The question: which of 13 crystals of space group P6/mmm that contain carbon has a density of 4.456 g/cm³, within 0.500 g/cm³? The density is calculated with PBE in the unnamed code, for one candidate at a time. The mean atomic mass of each candidate is known in advance. Here it is.

| candidate | mean atomic mass (u) |
|---|---|
| Cd2C | 78.94 |
| ZrC4 | 27.85 |
| Ir3C2 | 120.14 |
| Hf3C2 | 111.90 |
| SiC2 | 17.37 |
| Al3C | 23.24 |
| ZrC2 | 38.42 |
| Ti4C | 40.70 |
| Si2C | 22.73 |
| Pt3C2 | 121.85 |
| Nb3C2 | 60.55 |
| Ca3C8 | 19.67 |
| Zr2C | 64.82 |

Earlier results for crystals of space group P6/mmm that contain carbon show a pattern. Those with a higher mean atomic mass mostly have a higher density. This guides our choice.

The first candidate is Cd2C. Its density comes out at 6.923 g/cm³.

The result is above the target. We move to Nb3C2, with a lower mean atomic mass of 60.55 u. Its result is 5.696 g/cm³.

The last two results, joined by a straight line, point to a mean atomic mass of roughly 41.97 u. Next: Ti4C (40.70 u), result 4.081 g/cm³.

The search ends here. This crystal is the one.